# Finding the biaxial strain in the (110) plane at which CsRbH2 (P4/mmm) reaches a target band gap

The goal is a band gap of 2.42 eV for CsRbH2 (P4/mmm), within 0.01 eV, by adjusting the biaxial strain in the (110) plane. The runs below were done with PBEsol+D3(BJ) in SIESTA. Of all the settings one might want, only -2.4, -1.2, 0, +1.2 and +2.4 % can actually be computed.

I started at 0 %, which gives 2.47 eV.

This is too high. One run does not show which direction to move in, so the second run is at +2.4 %, giving 2.36 eV.

Fitting a straight line to the last two runs gives roughly +1.1 %. Taking the nearest available setting, +1.2 %, the result is 2.42 eV.

This result is close enough to 2.42 eV, and the search ends after three runs.